**Target volume per atom of GaIn3As4 (R3m) by varying the biaxial strain in the (0001) plane**

Using the unnamed code and r2SCAN, we sought the biaxial strain in the (0001) plane at which the volume per atom of GaIn3As4 (R3m) comes to 27.27 Å³, with a tolerance of 0.06 Å³. The calculations are limited to -0.8, 0, +0.8 and +1.6 %.

At +1.6 %, the starting value is 27.71 Å³.
Because stretching a crystal usually gives it more volume, a result that is too high points to 0 %. That run gives 27.07 Å³.
From a straight line through the last two runs, the estimate is +0.50 %. The run at +0.8 %, nearest to it, gives 27.39 Å³.
No available setting reaches 27.27 Å³ within tolerance. It lies between the results for the neighbours 0 % and +0.8 %, of which +0.8 % is closer, with 27.39 Å³. A straight line between them gives about +0.50 %.